Using PET-OMAD-S+D3(BJ) in UPET, the biaxial strain in the (001) plane is varied until the mean nearest-neighbour distance of Mo4Te5S3 (Pm) lies within 0.001 Å of 2.503 Å. Runs are possible at -1.5, 0, +1.5 and +3 % only, so the answer has to be one of these settings.

With the setting at 0 %, the first result is 2.511 Å.

The value so far is too high. Since stretching a crystal usually moves its atoms apart, the next setting is -1.5 %, which gives 2.503 Å. This is within the tolerance, and the search ends after two runs.